**Finding the pressure that gives SrSnS3 (R3m) a chosen mean nearest-neighbour distance**

The question is which pressure brings the mean nearest-neighbour distance of SrSnS3 (R3m) to 2.762 Å, within 0.002 Å. Calculations with PBE in CP2K answer it. The set of possible settings is limited to 0, 1, 2 and 3 GPa.

The search starts at 0 GPa. The result is 2.796 Å. So far the result is too high. Since pressure usually brings the atoms closer together, the next setting is 1 GPa. It gave 2.784 Å.

A straight line through the last two runs reaches the target near 2.8 GPa. The nearest available setting is 3 GPa. It gives 2.761 Å. The value falls inside the tolerance. The search took three runs in all.

For reference, each run from the steps above is listed here in sequence.

```json
[
  {"pressure (GPa)": 0, "mean nearest-neighbour distance (Å)": 2.796},
  {"pressure (GPa)": 1, "mean nearest-neighbour distance (Å)": 2.784},
  {"pressure (GPa)": 3, "mean nearest-neighbour distance (Å)": 2.761}
]
```